I looked for the biaxial strain in the (010) plane at which ZrHf3 (Pmm2) has a volume per atom of 22.52 Å³, allowing 0.07 Å³ either way, and used PBEsol in CP2K 2026.2 for every run. The settings are limited to -2.4, -1.2, 0, +1.2 and +2.4 %, so any run has to use one of them.

I began with a run at 0 % and got 22.04 Å³. The value so far is too low. Since stretching a crystal usually gives it more volume, I moved to +2.4 %, which gave 22.74 Å³.

A linear estimate from the last two runs points to about +1.6 %. I used +1.2 %, the closest available setting, and it gave 22.39 Å³. This search ended without a match. +1.2 % and +2.4 % are next to each other among the available settings, and their results enclose 22.52 Å³, yet both fall outside the tolerance. I record +1.2 % as the closest, with 22.39 Å³. Interpolating linearly between them puts the target at about +1.6 %.